## ZrGePb2N4 (Cm): minimum direct gap as a function of biaxial strain in the (100) plane

Which biaxial strain in the (100) plane gives ZrGePb2N4 (Cm) a minimum direct gap of 2.145 eV? The tolerance is 0.020 eV. Runs with LDA in CP2K settle this. The permitted settings are -3, -2, -1 and 0 %. Runs at other settings are not possible.

The search starts at 0 %. The value there is 2.252 eV. The first setting tried was the outermost one available. The value it produced was too high. Only one direction is left open. The next run uses -1 % and returns 2.177 eV.

The direction was right, the step too short. A run at -3 % goes further. The result is 2.012 eV. Between -3 % and -1 % the value passes the target. The setting -2 % is tried next. It yields 2.097 eV. Between -2 % and -1 % there is no further setting. Their results enclose the target of 2.145 eV. Each misses the tolerance. The best available result is 2.177 eV, from -1 %. Interpolating linearly gives about -1.4 % for the target.